Share of Ca replaced by Sr required for a given density in Ca3AsBr3 (Pm-3m)

For Ca3AsBr3 (Pm-3m), the share of Ca replaced by Sr is varied until the density comes to 3.605 g/cm³ within 0.020 g/cm³. Method: PBEsol, program: Quantum ESPRESSO. No settings other than 0, 33.3, 66.7 and 100 % can be run.

The first run is made at 100 %. Result: 4.066 g/cm³. With the first value too high and the first setting already at the edge of the range, all remaining candidates lie on one side. The run at 33.3 % followed, giving 3.752 g/cm³. The linear estimate is about 2 %. Nearest setting: 0 %. Result: 3.596 g/cm³. This falls within the tolerance, so no further settings were tried.